Calculations with LDA, performed in VASP, are used to locate the pressure at which RbPbI2Br (Pmmm) has a density of 5.876 g/cm³, within 0.070 g/cm³. Calculations are available only at the following settings: 0, 2, 4 and 8 GPa.

The search begins at 0 GPa, where the result is 5.100 g/cm³. It is well established that pressure raises the density. As the current result was too low, the setting 2 GPa was the sensible next choice, and it returned 5.564 g/cm³.

A linear estimate from the two most recent results points to roughly 3.3 GPa. The closest setting that can be used is 4 GPa, and it yields 5.924 g/cm³. That is close enough to the target of 5.876 g/cm³, so the search stops after three runs.

The runs described above are gathered here in a single table, arranged in the order of their execution.

```
pressure (GPa)  density (g/cm³)
0                         5.100
2                         5.564
4                         5.924
```